# Finding the pressure that gives NaLiMg2F6 (Amm2) a desired lattice parameter b

At which pressure does the lattice parameter b of NaLiMg2F6 (Amm2) come to 2.928 Å, within a tolerance of 0.005 Å? To answer this, a series of PBEsol calculations was run in VASP 6.6.1. Calculations are available only at 0, 2.5, 5 and 10 GPa, so the answer can be given only in terms of these settings.

The first setting tried is 0 GPa, which gives 2.960 Å.

It is established that pressure usually shortens the lattice parameters. As the value found up to this point is too high, the search continued at 2.5 GPa, where the calculation gave 2.929 Å. The search concludes at 2.5 GPa with a value of 2.929 Å, meeting the target of 2.928 Å after two runs.